# Picking from films that contain indium by ionisation energy

Search among 11 films that contain indium for an ionisation energy of 5.37 eV, tolerance 0.07 eV. Each candidate run separately with r2SCAN in VASP. Relaxation was done separately, with PBEsol.

Band gap of the candidates, from earlier calculations:

| candidate | crystal structure | film | band gap (eV) |
|---|---|---|---|
| ScInN2(110) | – | 9 Å, Sc at the surface | 0.427 |
| YScIn2N4(010) | Cm | 6.6 Å | 0.534 |
| GaInSbP(11-20) | P3m1 | 8.4 Å | 1.155 |
| AlGa2In2P5(11-20) | R3m | 4.0 Å | 2.195 |
| Al2In3P5(100) | I-4m2 | 4.0 Å | 1.986 |
| InAlSb2(11-20) | R3m | 9.0 Å | 0.992 |
| In2SbP(110) | – | 8 Å, Sb at the surface | 0.708 |
| GaInAs2(100) | – | 12 Å, As at the surface | 1.299 |
| YScInN3(100) | C2/m | 14.7 Å | 0.870 |
| Ga2In2SbAs3(11-20) | R3m | 6.4 Å | 0.479 |
| GaIn4Sb3As2(11-20) | R3m | 8.9 Å | 1.080 |

We pick using a trend seen before in films that contain indium. Those with a larger band gap mostly have a higher ionisation energy. The trend is not assumed beyond films that contain indium.

1. Began with GaInSbP(11-20), which gives 5.02 eV.
2. This is below the target, so a crystal with a larger band gap is next: GaInAs2(100), with 1.299 eV. It gives 5.23 eV.
3. Under target, so larger band gap next. Candidate Al2In3P5(100), band gap 1.986 eV. Result: 5.63 eV.

Search stopped. The results so far and the search rule say the wanted crystal should have a band gap between 1.299 eV and 1.986 eV. No untried candidate falls in that range. Closest result: GaInAs2(100), with 5.23 eV.